Matching a set effective hole mass within a group of crystals that contain cadmium

Which of 13 crystals that contain cadmium has an effective hole mass of 0.24 mₑ, within 0.04 mₑ? The effective hole mass is calculated for one candidate at a time, with mBJ in VASP. Before the calculations, all structures were relaxed with r2SCAN.

Earlier calculations provide the band gap of all candidates. They are collected in the table below.

| candidate | structure | band gap (eV) |
|---|---|---|
| MgZn2CdO4 | Pm | 2.52 |
| ZnCd2HgS4 | Pm | 1.95 |
| CdZnS2 | P3m1 | 2.62 |
| LaScCdO4 | I4mm | 1.83 |
| Zn3CdHgSe5 | Imm2 | 1.72 |
| RbCdP | P4/nmm | 1.57 |
| CdSiAs2 | I-42d | 1.46 |
| Zn4CdS5 | P3m1 | 2.81 |
| ZnCdSn2As2P2 | P1 | 0.91 |
| Mg3CdSi2Ge2N8 | P1 | 3.57 |
| Cd10Te8SeS | Pm | 1.45 |
| AlInCd2O5 | P6_3/mmc | 1.86 |
| Cd4TeSe3 | Cm | 1.61 |

Earlier results for crystals that contain cadmium show that those with a larger band gap mostly have a larger effective hole mass. This trend guided the choice of candidates. The search begins with MgZn2CdO4, which gives 1.23 mₑ. This exceeds the target. Cd10Te8SeS is chosen next, since its band gap of 1.45 eV is smaller. The result is 0.35 mₑ. The result is too high. The next crystal, ZnCdSn2As2P2, has a smaller band gap of 0.91 eV. It yields 0.20 mₑ. This crystal is the one sought. The search needed three runs in total.